Calculations with r2SCAN in VASP are used to track down the biaxial strain in the (001) plane at which the mean nearest-neighbour distance of Si3GeC2 (Imm2) comes to 1.966 Å, allowing a margin of 0.001 Å. Because runs can only be performed at -3, -2, -1 and 0 %, the question comes down to choosing among these settings.

The search begins at 0 %, where the result is 1.984 Å. It is known that stretching a crystal usually moves its atoms apart. Since the value found so far is too high, the search shifts accordingly to -2 %, where the result is 1.975 Å. Since the last step was on course but too small, the next run is placed further along, at -3 %, and yields 1.966 Å. That is within the tolerance, so the search ends there, after three runs.